We want to find the biaxial strain in the (100) plane at which AlGa3In2N6 (Cm) has a volume per atom of 12.319 Å³, allowing 0.030 Å³ either way. Each run is a calculation with PBEsol in VASP 6.6.1. Runs are available at -1.5, -0.75, 0, +0.75 and +1.5 % and at no other settings.

The first run, at 0 %, gives 12.539 Å³. A value that is too high can be corrected with some basic physics: stretching a crystal usually gives it more volume. So we move to -1.5 %. This gives 12.257 Å³. With the target between the runs at -1.5 % and 0 %, the natural next step is -0.75 %. There we obtain 12.398 Å³. This search does not succeed. The neighbouring settings -1.5 % and -0.75 % give results on either side of the target of 12.319 Å³, but both are outside the tolerance. The closer result belongs to -1.5 %, at 12.257 Å³. Joining the two results with a straight line, we would expect the target at about -1.17 %.

The runs described so far are summarised below, in the order in which they were done.

| strain (%) | volume per atom (Å³) |
|---|---|
| 0 | 12.539 |
| -1.5 | 12.257 |
| -0.75 | 12.398 |